**Finding the biaxial strain in the (0001) plane that gives SnS2 (CdI2 type) the wanted elastic constant C11**

The question for SnS2 (CdI2 type) is which biaxial strain in the (0001) plane puts its elastic constant C11 at 134.7 GPa, allowing 0.8 GPa either way. We find out with PBE+D3(BJ) calculations in Quantum ESPRESSO. Calculations were possible only at -1, -0.5, 0, +0.5 and +1 %.

The first run, at 0 %, gives 126.0 GPa. Since the value is too low and one run leaves the direction open, we add a run at +1 %, giving 118.2 GPa. Drawing a straight line through the last two results, we expect the target at about −1.12 %. The nearest setting we can use is −1 %. It gives 134.4 GPa. That is close enough to the target of 134.7 GPa, and the search stops after three runs.

Below is the full list of runs from this part of the work, in chronological order.

\begin{tabular}{lr}
\hline
strain (\%) & C11 (GPa) \\
\hline
0 & 126.0 \\
1 & 118.2 \\
-1 & 134.4 \\
\hline
\end{tabular}